### Adjusting the pressure to set the change in volume per atom of Ni4Ag5Sn3 (P3m1)

For Ni4Ag5Sn3 (P3m1), we search for the pressure that brings the change in volume per atom to -4.88 % within 0.20 %. Each run is a PET-OMat-S calculation in UPET 0.3.1. Keep in mind that calculations can be run only at 1.5, 3, 4.5 and 6 GPa, so the answer has to be one of these settings.

The first run, at 4.5 GPa, gives -3.87 %. Too high so far. We need a second point to see the trend, and a run at 3 GPa gives -2.69 %. The last two points, joined by a straight line, suggest about 5.8 GPa. We take the nearest available setting, 6 GPa, which gives -4.96 %. Since this is within the tolerance, we stop here.